### The share of In replaced by Al at which In5Sb2As3 (Cm) attains a specified lattice parameter b

The lattice parameter b of In5Sb2As3 (Cm) is to be brought to 4.217 Å, within 0.010 Å, by adjusting the share of In replaced by Al. All runs use PET-MAD-S 1.6 in UPET 0.3.1. The admissible settings are limited to 0, 20, 60, 80 and 100 %.

The search begins at 20 %, which gives 4.361 Å. The first value lies above the target. To determine which way to proceed, a second calculation is made at 60 %, giving 4.274 Å. A straight line through the last two runs reaches the target at about 86 %. The nearest available setting, 80 %, gives 4.213 Å. This lies within the tolerance, and the search ends here.